## Screening chlorine-doped crystals by substitution energy

We look for the crystal among 13 chlorine-doped crystals whose substitution energy is 3.173 eV, within 0.200 eV, and calculate the substitution energy of one candidate at a time with PBEsol in the unnamed plane-wave code. The following table reports the change in volume per atom of each candidate as known from earlier calculations.

| candidate | crystal structure | defect | change in volume (%) |
|---|---|---|---|
| WC | Immm | Cl-doped, −1.5% biaxial strain in the (110) plane, cell of 32 atoms | 3.58 |
| TiV3O8 | Cmmm | Cl-doped, cell of 24 atoms | 4.61 |
| BaScCuSe3 | Cmcm | Cl-doped, cell of 36 atoms | 0.00 |
| Mn3SnC | Pm-3m | Cl-doped, cell of 35 atoms | 2.57 |
| MnSe | Immm | Cl-doped, +2% biaxial strain in the (11-20) plane, cell of 36 atoms | -0.46 |
| ZnAlNO | Pmc2_1 | Cl-doped, cell of 32 atoms | 4.89 |
| GdTaO4 | C2/c | Cl-doped, cell of 24 atoms | 5.69 |
| Ba2ZrTiO6 | Fm-3m | Cl-doped, cell of 40 atoms | 3.12 |
| Na2SO4 | Fddd | Cl-doped, cell of 28 atoms | 10.34 |
| CdAs2 | I4_122 | Cl-doped, cell of 24 atoms | -1.77 |
| ZnAg2GeSe4 | I-4 | Cl-doped, cell of 32 atoms | 0.74 |
| In2FeS4 | spinel | Cl-doped, cell of 28 atoms | 0.69 |
| TiNbS4 | Cmmm | Cl-doped, cell of 24 atoms | 0.91 |

Earlier results for chlorine-doped crystals show that those with a larger change in volume per atom mostly have a higher substitution energy, and this guides the choice of the next candidate.

The search starts with Cl-doped GdTaO4, whose substitution energy comes out at 4.839 eV. The value lies above the target, and Cl-doped Ba2ZrTiO6, with a smaller change in volume per atom of 3.12 %, comes next. The calculation yields 3.802 eV. From the last two results, a linear estimate places the target at a change in volume per atom of about 1.56 %. We choose Cl-doped TiNbS4, whose change in volume per atom of 0.91 % is nearest, and obtain -0.782 eV. A straight line through the last two results puts the target at a change in volume per atom of about 2.82 %. Of the candidates left, Cl-doped Mn3SnC comes nearest with 2.57 %, and it gives 3.213 eV. This meets the target of 3.173 eV, so this crystal is the one sought.